The share of Si replaced by Ge is varied until the formation energy of Si3N4 (P6_3/m), calculated with SevenNet-l3i5 in SevenNet 0.13.0, lies within 0.050 eV/atom of -0.276 eV/atom. The choice is limited to 0, 33.3, 50, 83.3 and 100 %, since runs are possible only there.

The first result, at 100 %, is -0.094 eV/atom.

At the first setting, which lies at one end of those available, the value is too high. It follows that the next candidate is 83.3 %. This run gives -0.254 eV/atom. This is within the tolerance, so the search ends after two runs.